Which of 9 crystals that contain antimony has a maximum atomic spin moment of 3.1 μB, within 0.1 μB? We calculate the maximum atomic spin moment for one candidate at a time with PBEsol in SIESTA 5.4.2. We used crystal structures relaxed earlier with PBE.

For reference, the following table lists the density of states near the Fermi level of each candidate, taken from earlier calculations.

```
candidate      structure  DOS within 0.2 eV of the Fermi level (states/eV per atom)
MnPtSb      half-Heusler                                                        0.3
NbMnSb2            P-3m1                                                        0.6
Mn3Ni3SbP2           P-6                                                        0.8
TiMnSbAs            P3m1                                                        0.7
MnNiSb      half-Heusler                                                        0.3
MnSb           NiAs type                                                        0.9
MgCoAgSb          Pmn2_1                                                        0.6
Mn2Sb              P-62m                                                        1.0
FeSb           NiAs type                                                        1.1
```

Earlier results for crystals that contain antimony show that those with a higher density of states near the Fermi level mostly have a smaller maximum atomic spin moment, which helps guide the choice here.

Starting with MnSb, the calculation gives 3.3 μB. Too high, so a higher density of states near the Fermi level is called for. The next choice is Mn2Sb, at 1.0 states/eV per atom, and it yields 3.1 μB. It therefore matches the target of 3.1 μB, and the search is complete.